The question is which biaxial strain in the (0001) plane brings the minimum direct gap of Al2SbP (R3m) to 0.372 eV, within 0.006 eV. Calculations with WC in PySCF 2.15.1 answer it. The structures were relaxed beforehand with r2SCAN. Runs are possible only at -1.2, 0, +1.2 and +2.4 %.

The first run, at 0 %, gives 0.333 eV. The value is too low, and one run gives no direction. So the next run is at -1.2 %. It gives 0.369 eV. This matches the target within the tolerance. The search ends here.